Among 12 crystals that contain gallium, one with an effective electron mass of 0.230 mₑ, within 0.010 mₑ, is to be found. Candidates are calculated one at a time with LDA in GPAW. The geometries used here come from an earlier relaxation with r2SCAN.

Known minimum direct gap of the candidates, from previous calculations:

| candidate | structure | minimum direct gap (eV) |
|---|---|---|
| GaBiO3 | I4/mcm | 1.472 |
| ScGa2InO6 | P-3m1 | 2.311 |
| Ga3Ru | P4_2/mnm | 0.678 |
| YAl2GaO6 | R3 | 4.139 |
| GaB5As6 | Pmm2 | 0.387 |
| Lu3GaO6 | R3 | 3.693 |
| GaInTeSe | Ima2 | 0.497 |
| Al5GaN6 | P31m | 3.884 |
| Ga3AlN4 | P3m1 | 2.434 |
| YGaO3 | Pnma | 3.894 |
| AlGa2As3 | Cm | 0.627 |
| AlGaCdTe4 | I-4 | 1.383 |

The choice was guided by earlier results for crystals that contain gallium: where the minimum direct gap is larger, the effective electron mass is mostly larger as well.

First candidate: AlGa2As3. Result: 0.043 mₑ.

The value lies below the target. A larger minimum direct gap is therefore sought, and ScGa2InO6, at 2.311 eV, gives 0.298 mₑ.

Linear estimate: a minimum direct gap of about 1.862 eV. Nearest remaining candidate: GaBiO3, at 1.472 eV. Result: 0.234 mₑ.

This crystal is the one sought, and the search ends.